I wanted to know at which pressure the lattice parameter a of GeSn (zinc blende) reaches 6.2121 Å, within 0.0100 Å. I answered this with calculations using PBE in GPAW. Calculations are possible at 0, 1.5, 3, 4.5 and 6 GPa only, and at no other setting.

At 6 GPa, the first run gives 5.9988 Å. So far the value is too low. Since pressure usually shortens the lattice parameters, I moved to 4.5 GPa, which gives 6.0415 Å. A straight line through the last two runs reaches the target at about -1.5 GPa. The nearest setting available is 0 GPa, which gives 6.2055 Å. That result lies close enough to the target of 6.2121 Å, and the search stops after three runs.